**Search among films with (001) faces that contain oxygen for a given electron affinity**

A crystal with an electron affinity of 1.252 eV (tolerance 0.200 eV) is sought among 13 films with (001) faces that contain oxygen. Each candidate is calculated in turn, using r2SCAN in VASP. From earlier calculations, the band gap is available for every candidate. These values are tabulated below.

```
candidate,crystal structure,film,band gap (eV)
CaSO4(001),Cmcm,14.0 Å,6.38
MgSiO3(001),C2/c,7.4 Å,3.82
Na2Be2O3(001),P2_1/c,12.3 Å,3.67
TaAlO4(001),P2/c,4.9 Å,3.18
ScGaO3(001),Pnma,7.5 Å,3.42
YNbO4(001),P2/c,5.3 Å,4.59
NaIO4(001),I4_1/a,8.8 Å,2.94
TaNO(001),C2/m,12.8 Å,2.06
ZrTiO4(001),C2/m,21.7 Å,3.04
Al4GeO8(001),C2/m,22.7 Å,2.82
NbNiO4(001),P2/c,5.0 Å,0.52
HfSnO4(001),P2_1/m,13.6 Å,2.78
NaBrO3(001),P2_13,10.0 Å,4.96
```

Among films with (001) faces that contain oxygen, earlier results indicate that a larger band gap mostly goes with a smaller electron affinity. The choice of candidates was guided by this.

1. Starting with ZrTiO4(001), an electron affinity of 3.447 eV is obtained.
2. Above target, hence a candidate with a larger band gap: NaBrO3(001) (band gap 4.96 eV) gives 2.094 eV.
3. Linear estimate: band gap about 6.15 eV. The closest remaining candidate is CaSO4(001), at 6.38 eV. Result: 1.090 eV.

This result meets the target of 1.252 eV, so the crystal sought has been found, after three runs.